For VO2 (P4_2/mnm), the thickness of a film with (100) faces was varied to bring the work function to 6.028 eV, within 0.020 eV. Each run was an LDA calculation in VASP. The only settings at which runs could be carried out were 4.5, 6.8, 9.1 and 11.3 Å.

The search began at 6.8 Å, with a result of 5.901 eV. The value was below the target. Since one run could not show the direction, a second run was made at 4.5 Å, which gave 5.660 eV. The last step had moved the result away from the target, so the search turned to the other side. The run at 11.3 Å gave 6.027 eV. Since this lay within the tolerance, no further runs were needed, and three runs had been made in total.